**Biaxial strain in the (0001) plane and the mean nearest-neighbour distance of W3MoSe5S3 (P3m1)**

Using CHGNet 0.3.0+D3(BJ) in the chgnet package, I searched for the biaxial strain in the (0001) plane at which W3MoSe5S3 (P3m1) has a mean nearest-neighbour distance of 2.463 Å, within 0.001 Å. Calculations are possible at -3.6, -2.4, -1.2 and 0 % only, and at no other setting.

A first calculation at 0 % gives 2.476 Å.

The current value is too high. From physics, stretching a crystal usually moves its atoms apart. The next setting is therefore −2.4 %, and there the value is 2.463 Å.

I accepted this value, since it lies within the tolerance, and made no further runs.